### Finding the pressure that gives ZrTaN2 (P3m1) a chosen density

We look for the pressure at which the density of ZrTaN2 (P3m1) reaches 8.94 g/cm³ within 0.01 g/cm³, and answer this with PBE calculations in VASP. Calculations are possible at 0, 1.5, 3, 4.5 and 6 GPa and at no intermediate or further settings.

At 0 GPa, the first run yields 8.74 g/cm³.

The value so far is too low. Since pressure raises the density, the next run moves to 3 GPa, which gives 8.88 g/cm³.

A straight line through the two latest results crosses the target near 4.3 GPa. We therefore calculate at 4.5 GPa, the nearest setting, and get 8.94 g/cm³.

At 4.5 GPa we reach 8.94 g/cm³, close enough to 8.94 g/cm³, so the search stops after three runs.